The target is a minimum direct gap of 6.729 eV for KF (rock salt), with a tolerance of 0.070 eV. The setting varied is pressure. Each run is a PBEsol calculation in VASP 6.6.1. Only 0, 5, 10 and 15 GPa can be used as settings.

The first run, at 0 GPa, gives 6.127 eV. An extreme setting was tried first. The value it gave was too low. Only one direction is left open. With 10 GPa, the value is 7.184 eV. By a straight line through the last two results, the target lies at about 5.7 GPa. 5 GPa is the nearest setting that can be used. It gives 6.733 eV. This is within the tolerance of the target. The search ends.